The question addressed here is which of 9 crystals of 5 elements reaches a band gap of 1.50 eV, allowing a deviation of 0.10 eV. Candidates were calculated singly with r2SCAN in VASP. Structural relaxation was carried out beforehand with PBE, and the resulting structures were used without further change. For every candidate, the mean atomic mass is known beforehand and given below.

\begin{tabular}{lrr}
\hline
candidate & structure & mean atomic mass (u) \\
\hline
ZrHfNb2MoN5 & Imm2 & 62.15 \\
Al2In2Sb2AsP & Pmm2 & 79.13 \\
NaLiSi2Ge2N6 & Cm & 26.28 \\
Zr2HfTi4NbSi8 & Pmm2 & 54.37 \\
Al2GaB3P3N3 & P31m & 24.25 \\
ZrHfSi4Sn2O16 & P-4m2 & 36.48 \\
Sc2AlGaIn2N6 & Pm & 41.69 \\
Al4Ga2InAs6P & Cm & 60.19 \\
AlGaCo2Cu2As2 & Pm & 61.44 \\
\hline
\end{tabular}

In earlier results for crystals of 5 elements, crystals with a higher mean atomic mass have mostly shown a smaller band gap. This observation is used to choose among the candidates.

For ZrHfNb2MoN5, the first candidate, the calculated band gap is 0.00 eV. As the result falls short of the target, the search moves to a lower mean atomic mass. The next candidate, Sc2AlGaIn2N6 (41.69 u), yields 2.03 eV. As the result exceeds the target, the search moves to a higher mean atomic mass. The next candidate, Al4Ga2InAs6P (60.19 u), yields 1.43 eV. Since the value is within the tolerance, this crystal is identified as the one sought, and no further candidates need to be examined.